At which biaxial strain in the (001) plane does the density of Ag3Sn (Pmmn) come to 10.26 g/cm³, within 0.01 g/cm³? Calculations with PET-OMAD-S in UPET are used to answer this. Calculations are available only at the following settings: -1.6, -0.8, 0, +0.8 and +1.6 %.

The first run, at -0.8 %, gives 10.21 g/cm³. It is known that stretching a crystal usually lowers its density. With the current value too low, the next run therefore uses -1.6 % and returns 10.27 g/cm³. This is within the tolerance, and the search ends after two runs. An interpolation between the runs places exactly 10.26 g/cm³ at about -1.467 %.